Target: a uniaxial stress of 2.067 GPa, within 0.200 GPa, for Ni3PdRu4Si4 (Pm). Setting varied: strain along [010] under uniaxial stress. Method: PET-OMat-S in UPET. Only the settings -1, -0.5, +0.5 and +1 % can be computed.

Run one, at -0.5 %: -1.097 GPa.

The value so far is too low. Since more stretching needs more tensile stress, the next run uses +1 %, which gives 2.139 GPa. The result lies close enough to 2.067 GPa, within the tolerance, and the search is complete.